Goal: find the number of layers at which In2SeS (R3m) has a minimum direct gap of 1.331 eV, within 0.050 eV. We use r2SCAN+rVV10 calculations in VASP. Structure relaxation was done with PBE+D3(BJ) prior to the calculations listed here. Values are available at 1, 2, 3 and 4 layers. Other settings have no entries.

We start at 2 layers. This gives 1.590 eV. Too high. A single run gives no direction, so we try 3 layers. The result is 1.301 eV. This matches the target of 1.331 eV within the tolerance. The search stops after two runs.